## Locating a crystal with a chosen formation energy among crystals that contain aluminium

Aim of this experiment: find, among 13 crystals that contain aluminium, one with a formation energy of -0.849 eV/atom (tolerance 0.030 eV/atom). Method: PET-OMAD-S in UPET, one candidate after the other.

Previous calculations provide the mean nearest-neighbour distance of all candidates, and we summarise them in the table that follows.

| candidate | structure | mean nearest-neighbour distance (Å) |
|---|---|---|
| Ga3AlN4 | P3m1 | 1.93 |
| Al4GaAs4P | R3m | 2.43 |
| YAlSi | Cmcm | 2.72 |
| Al3InAg4 | P-6m2 | 2.80 |
| YScAl2N4 | C2/m | 2.11 |
| Hf6Al2CN | C2/m | 2.36 |
| AlGaSe3 | Cm | 2.44 |
| Al5GaAs6 | P31m | 2.45 |
| AlInAsP | Pmm2 | 2.45 |
| AlW2Si3 | P4mm | 2.59 |
| Al2Si | P-3m1 | 2.72 |
| Sc2Al | P6_3/mmc | 2.88 |
| Al4SbP3 | Pmm2 | 2.41 |

Previous results for crystals that contain aluminium suggest a rule we can use here: a larger mean nearest-neighbour distance mostly comes with a higher formation energy. We pick candidates accordingly.

Run 1: Sc2Al, which gives -0.354 eV/atom. The value exceeds the target. A candidate with a smaller mean nearest-neighbour distance is AlW2Si3 (2.59 Å), and its result is -0.382 eV/atom. We are above the target and go to a smaller mean nearest-neighbour distance: the calculation for Hf6Al2CN, with a mean nearest-neighbour distance of 2.36 Å, yields -0.842 eV/atom. That meets the target of -0.849 eV/atom, so the search stops with this crystal.